The question here is which biaxial strain in the (110) plane brings the mean nearest-neighbour distance of YN (rock salt) to 2.3992 Å, within 0.0020 Å. We answer it with HSE06 calculations in VASP. Runs are possible at -1.6, -0.8, 0, +0.8 and +1.6 %, and at no other settings.

To begin with, a run at 0 % gives 2.4386 Å. Physics gives a clear hint here, since stretching a crystal usually moves its atoms apart. As the value so far is too high, the next step is -0.8 %, which yields 2.4191 Å.

The last two runs, joined by a straight line, reach the target at roughly -1.62 %. So the next run is at -1.6 %, the nearest setting available, giving 2.3996 Å. This is close enough to the target of 2.3992 Å, and the search stops.